Strain along [0001] under uniaxial stress required for a given density of Au5Sn (R32)

For Au5Sn (R32), the strain along [0001] under uniaxial stress is varied until the calculated density equals 16.97 g/cm³ within 0.01 g/cm³. All runs use r2SCAN+D3(BJ)-ATM+SOC in the unnamed code. Only the following settings can be evaluated: -0.75, 0, +0.75 and +1.5 %.

An initial run is made at 0 % and gives 16.94 g/cm³.

With the result too low, the next setting is chosen on the side indicated by physics: stretching a crystal usually lowers its density. The run at -0.75 % returns 16.97 g/cm³. This meets the tolerance, and the search is complete after two runs.